Thickness of a film with (111) faces as a control parameter for the mean nearest-neighbour distance of IrSi2 (fluorite)

The question addressed here is the thickness of a film with (111) faces needed for the mean nearest-neighbour distance of IrSi2 (fluorite) to reach 2.4281 Å within 0.0010 Å. It is answered by PET-OMat-S calculations run in UPET 0.3.1. Calculations are available only at 6.6, 9.8, 13.1 and 16.4 Å.

The search starts at 9.8 Å, where the result is 2.4436 Å. A value above the target after one run leaves the direction open, so the next run is placed at 13.1 Å. The result is 2.4520 Å. The direction was wrong, so the setting is changed to 6.6 Å on the other side. There the value is 2.4278 Å. With this result inside the tolerance, the search is complete.